For BiSbTe3 (single layer), the question is which share of Te replaced by Se brings the ionisation energy to 5.22 eV, within 0.03 eV. Runs with LAK in VASP settle it. Before these calculations were made, the structures were relaxed with PBE, a different method. Calculations are available only at the following settings: 0, 50, 83.3 and 100 %.

We begin at 83.3 % and obtain 5.79 eV.

That lies above the target, but from one point we cannot yet tell the direction. A second run at 0 % gives 5.22 eV. That is within the tolerance. The answer is 0 %, with a value of 5.22 eV, found after two runs.